## Crystals that contain palladium: screening for a target mean nearest-neighbour distance

Which of 16 crystals that contain palladium has a mean nearest-neighbour distance of 2.42 Å, within 0.02 Å? We calculate the mean nearest-neighbour distance one candidate at a time with PBEsol in VASP 6.6.1.

Each candidate comes with a known mean atomic mass, listed below.

```
candidate   structure  mean atomic mass (u)
Ag3Pd2          P-3m1                 107.3
PdRuGe       P6_3/mmc                  93.4
CuPd5Sn6        P-3m1                 109.0
AgAu4PdSn6       P3m1                 142.9
PdPt3            R-3m                 172.9
NiPd4PtSi3         Pm                  84.9
AgAuPdSn       Pmn2_1                 132.5
In4Cu7Pd        P-3m1                  84.2
InPd             P3m1                 110.6
FePd          WC type                  81.1
BaPd2SbP         P4mm                 100.6
Co2PdPtO4        C2/m                  60.4
Pd2Ir            Cmmm                 135.0
PdBiTe          P2_13                 147.7
NdCdPd          P-62m                 121.0
Ti3Ga2Pd3B       Amm2                  68.1
```

For crystals that contain palladium, earlier results show that the mean nearest-neighbour distance mostly rises with the mean atomic mass, with a higher mean atomic mass giving a larger mean nearest-neighbour distance. This steers the search. The search begins with Co2PdPtO4. Its mean nearest-neighbour distance is 1.91 Å. To bring the value up, we take AgAuPdSn, a crystal with a higher mean atomic mass of 132.5 u. The result is 2.85 Å. By linear estimate from the last two results, the target lies near a mean atomic mass of 99.5 u. The closest remaining candidate, BaPd2SbP at 100.6 u, gives 2.68 Å. The last value lies above the target, so the next candidate needs a lower mean atomic mass. We choose Ti3Ga2Pd3B (68.1 u), which gives 2.43 Å. After four runs, Ti3Ga2Pd3B gives 2.43 Å and meets the target.